# Biaxial strain in the (0001) plane needed for the target Fermi velocity of IrSn (NiAs type)

The task is to find the biaxial strain in the (0001) plane giving IrSn (NiAs type) a Fermi velocity of 7.511 ×10⁵ m/s, to within 0.080 ×10⁵ m/s. Runs are done with LDA in FLEUR. Before these calculations, all structures had been relaxed with PBEsol. The available settings are limited to -1.6, -0.8, 0, +0.8 and +1.6 %.

Run 1 at -1.6 % gives 8.370 ×10⁵ m/s. Result of the first run: too high, at the end of the range of settings. The search therefore continues on the one remaining side, with -0.8 %, which gives 8.189 ×10⁵ m/s. By a straight line through the last two points, the target lies near +2.20 %. At +1.6 %, the closest available, the result is 6.820 ×10⁵ m/s. The target is bracketed by -0.8 % and +1.6 %. At +0.8 %, between them, the result is 7.501 ×10⁵ m/s. This is close enough to the target, and the search ends after four runs.

Each run from this report appears below in the sequence in which it was made.

| strain (%) | mean Fermi velocity (×10⁵ m/s) |
|---|---|
| -1.6 | 8.370 |
| -0.8 | 8.189 |
| 1.6 | 6.820 |
| 0.8 | 7.501 |